The question is at which isotropic strain the pressure of TiO2 (rutile) reaches 14 GPa, within 1 GPa. I answered it with PBEsol calculations in the unnamed code. Keep in mind that I can only compute at -3, -2.4, -1.8, -1.2 and -0.6 %.

At -0.6 % the first calculation gives 4 GPa. The result so far is too low, and compressing the lattice raises the pressure. That points to -1.2 %, and the run there gave 9 GPa. Fitting a straight line to the last two points puts the target near -1.80 %, so I ran the closest available setting, -1.8 %, and got 14 GPa. Since this is within the tolerance, I ended the search here.